**Search over strain along [0001] under uniaxial stress for the volume per atom of LiCrO2 (R-3m)**

Looking for the strain along [0001] under uniaxial stress that gives LiCrO2 (R-3m) a volume per atom of 8.63 Å³ (within 0.01 Å³). Using PBEsol in VASP. We can compute at -1.6, -0.8, 0, +0.8 and +1.6 % and at no other settings.

Initial setting 0 %. Got 8.68 Å³. Value too high at this point. Stretching a crystal usually gives it more volume, so we try -1.6 % next. The run gives 8.58 Å³. A line through the last two points hits the target near -0.80 %. Closest option is -0.8 %. Got 8.63 Å³. The result is within the tolerance. The search is finished after three runs.